Calculations with PBE in GPAW, one candidate at a time, look for a band gap of 3.412 eV within 0.100 eV among 8 crystals that contain magnesium. Earlier calculations give the formation energy of each candidate:

```
candidate     structure  formation energy (eV/atom)
MgCuAsCl          I-4m2                       -0.46
CaMg4Zr           P-6m2                        0.07
MgTe        zinc blende                       -0.88
Mg5CdO6            C2/m                       -2.36
MgZn8CuO10         C222                       -1.40
Mg5AlIn            C2/m                       -0.04
Mg3Al2S6           Pnnm                       -1.27
MgZn2CdTe4         P3m1                       -0.55
```

Among crystals that contain magnesium, those with a higher formation energy have mostly had a smaller band gap in earlier results, which guides the search.

1. Starting with MgTe: band gap 2.355 eV.
2. Since the result falls short, the next pick has a lower formation energy: Mg3Al2S6 at -1.27 eV/atom, yielding 3.428 eV.

Close enough to 3.412 eV, so this is the crystal sought.